## Biaxial strain in the plane normal to [001] as a control on the pressure of AlAs (zinc blende)

The task was to find the biaxial strain in the plane normal to [001] that brought the pressure of AlAs (zinc blende) to −0.8 GPa, within 0.1 GPa. Calculations were done with PBE in the unnamed code. Only the settings -4.9, -4.02, +1.21, +1.66 and +3.74 % were accessible to the calculations.

Starting at +3.74 %, we obtained −2.4 GPa.

The value was too low. Since stretching a crystal lowers the pressure in it, the next run used +1.21 %, which gave −0.8 GPa.

This met the target of −0.8 GPa within the tolerance after two runs in total.